### Selecting among crystals that contain iron by density

This section records a search among 13 crystals that contain iron for one with a density of 8.54 g/cm³, with a tolerance of 0.10 g/cm³. Candidates are calculated one after another with MACE-MPA-0 using MACE. The mean atomic mass of each candidate is already known and is listed below.

```
candidate             mean atomic mass (u)
Fe8CN (Fm-3m)                        47.28
FeCoNi2 (F-43m)                      58.04
FeNi2Sn3 (Cmmm)                      88.23
FeNi2SbO6 (R3)                       39.10
ZnFe2HgSb4 (P-3m1)                  108.09
Fe2PtRu (P4/mmm)                    101.96
FeCo3Ni3Pt (P4mm)                    75.48
Fe2Co6Ni6PdPt (I4mm)                 69.93
MnFeNi5Pd (Immm)                     63.83
FeNiBi2 (Cmmm)                      133.12
MnFe (P4/mmm)                        55.39
TiFeBi2O6 (R-3)                      61.77
FeCo (P2_1/m)                        57.39
```

Among crystals that contain iron, a higher mean atomic mass has mostly gone with a higher density in earlier results, and the choice of candidates is guided by this.

Beginning with Fe2Co6Ni6PdPt, the result is 9.87 g/cm³.

Too high, so the search moves to a lower mean atomic mass. Fe8CN, at 47.28 u, yields 7.32 g/cm³.

Joining the last two results by a straight line gives a mean atomic mass of about 58.12 u for the target. FeCoNi2, with 58.04 u, is the closest of those remaining and gives 8.51 g/cm³.

The search therefore ends here, after three runs, with this crystal as the answer.